**Share of In replaced by Al required for a target Young's modulus in InN (zinc blende)**

The question is which share of In replaced by Al brings the Young's modulus of InN (zinc blende) to 180 GPa, within 8 GPa. Calculations with PET-OMat-S in UPET 0.3.1 answer it. The available settings are limited to 0, 25, 50, 75 and 100 %.

The first run, at 75 %, gives 254 GPa. The value is too high, and one run does not show the direction. A second run at 100 % gives 308 GPa. From a straight line through the two latest results, the target is expected near 41 %. At 50 %, the nearest setting available, the result is 205 GPa. The value moved toward the target without reaching it, so the next run goes further, to 25 %. It gives 179 GPa. The target was 180 GPa. This result is within tolerance, and the search stops here.

All runs described above are listed below in the order performed.

| share replaced (%) | Young's modulus (GPa) |
|---|---|
| 75 | 254 |
| 100 | 308 |
| 50 | 205 |
| 25 | 179 |